### A search among crystals that contain aluminium for a given minimum direct gap

Which of 14 crystals that contain aluminium has a minimum direct gap of 3.7 eV, within 0.2 eV? To find out, we calculate the minimum direct gap for one candidate after another with HSEsol in VASP. These calculations start from structures that had already been relaxed with PBEsol.

We already have the mean atomic mass for all candidates, and it is listed here.

```
candidate,structure,mean atomic mass (u)
Al4Ga4Sb3As5,Pm,70.4
AlGaO3,R3c,28.9
AlInAs2,P-4m2,72.9
AlGa3SbP3,R3m,56.4
Al2AsPO8,I-4,24.0
ScAlN2,C2/m,25.0
AlGa2SbAs2,P3m1,73.0
Al2SbAs,P3m1,62.7
Sc2AlN3,Cmc2_1,26.5
AlGaIn4Sb2As4,P3m1,91.6
AlGa2N3,P6_3mc,34.7
GaAlN2,P4/mmm,31.2
Al2InP2N,P3m1,40.8
AlGaO3,Pmn2_1,28.9
```

Among crystals that contain aluminium, a higher mean atomic mass has mostly gone together with a smaller minimum direct gap in earlier results. We use this to choose the next candidate. Starting with AlGaIn4Sb2As4, the minimum direct gap is 0.4 eV. Below target. The next choice is Al2SbAs, with a lower mean atomic mass of 62.7 u. Its result is 1.0 eV. Below target. A candidate with a lower mean atomic mass is taken: GaAlN2, mean atomic mass = 31.2 u, giving 3.6 eV. Since the result agrees with the target value, 3.7 eV, within the tolerance, this is the crystal we wanted.